Looking for a formation energy of -0.73 eV/atom within 0.08 eV/atom among 8 crystals that contain tungsten, calculating one candidate at a time with PBE in VASP.

Here is the mean atomic mass for every candidate, known before the search:

| candidate | mean atomic mass (u) |
|---|---|
| WMoSi2Ge2 (Amm2) | 80 |
| NbAgWO6 (R3) | 53 |
| NbWSi2Ge2 (Amm2) | 80 |
| Ta2NbWS8 (P2/m) | 75 |
| NbW2O8 (Cmmm) | 54 |
| Cs2WCl2F4 (P4/mmm) | 66 |
| RuWO4 (Cmmm) | 58 |
| Hf2VWO8 (C2/m) | 60 |

Among crystals that contain tungsten, a higher mean atomic mass mostly goes with a higher formation energy in earlier results. We use that to guide the choice.

First candidate: NbWSi2Ge2, with a formation energy of -0.24 eV/atom. The last result is above the target, so the search moves to a lower mean atomic mass. Ta2NbWS8, with 75 u, gives -0.75 eV/atom. So this crystal is the one the search was after. Done after two runs.